Which of 12 crystals of space group I-42m that contain oxygen has a transverse speed of sound of 5.06 km/s, within 0.10 km/s? Candidates are calculated one by one with PET-OMat-S in UPET.

Earlier calculations supply mean nearest-neighbour distance for all candidates, listed below.

| candidate | mean nearest-neighbour distance (Å) |
|---|---|
| BeCd3O4 | 1.89 |
| BeHg3O4 | 1.91 |
| Na3BiO4 | 2.16 |
| Li3NbO4 | 1.93 |
| CaBe3O4 | 1.75 |
| VAu4O4 | 1.99 |
| Be3CoO4 | 1.71 |
| Li3VO4 | 1.84 |
| Mg3BeO4 | 1.81 |
| AlCd2AgO4 | 1.97 |
| Li3PO4 | 1.72 |
| Li2FeSiO4 | 1.79 |

The choice follows a trend seen before in crystals of space group I-42m that contain oxygen. A larger mean nearest-neighbour distance there mostly means a lower transverse speed of sound.

Starting point BeCd3O4, result 2.27 km/s. This lies below the target. A crystal with a smaller mean nearest-neighbour distance is tried next: Be3CoO4, at 1.71 Å. The result is 5.05 km/s. This crystal is the one the search was looking for.